The task was to find, among 15 crystals of space group Cm, one whose band gap was 1.635 eV within 0.090 eV. Candidates were calculated one at a time with r2SCAN in GPAW 26.7.0. The geometries used here came from an earlier relaxation with PBEsol. The known mean atomic mass of all candidates is given below.

```
candidate	mean atomic mass (u)
MnZnS2	46
Ga7As3P4	60
CsPTeH2O3	43
MnCdTe2	106
Zn2Al5Cu3	46
Zn2Cd2TeSe3	90
Nb3WC2	81
Si4Ge3Sn2C3	50
CuAgSi4Sb6	85
Sr3CdSiGe4	77
Al2Ga4As5P	62
Ga6PN5	43
Ga6SbAs2P3	65
Al2Ga3AsP4	46
Sc3AlIn2N6	40
```

In earlier results for crystals of space group Cm, the band gap was mostly smaller when the mean atomic mass was higher. The candidates were chosen with this in mind.

The first candidate was CsPTeH2O3, with a band gap of 3.146 eV.

Too high: the next choice was Sr3CdSiGe4, whose mean atomic mass was higher at 77 u. The result was 0.000 eV.

A linear estimate from the last two results gave a mean atomic mass of about 59 u. The closest remaining candidate was Ga7As3P4 (60 u), which gave 1.702 eV.

With this result the crystal was identified, and the search was complete.